The question is at which biaxial strain in the (010) plane the volume per atom of Ga2SiO5 (Pnnm) reaches 11.789 Å³, to within 0.010 Å³. Calculations with SevenNet 0.13.0 at the SevenNet-l3i5+D3(BJ) level are used to answer it. Calculations are, however, available only at -0.5, 0, +0.5 and +1 %, so the answer must be drawn from these settings alone.

A first calculation at 0 % produces 11.864 Å³. −0.5 % is the setting taken next. The reasoning is straightforward: the value is at present too high, and stretching a crystal usually gives it more volume. At −0.5 % the calculation gives 11.792 Å³. The target of 11.789 Å³ is thereby met to within the tolerance, and the search stops here.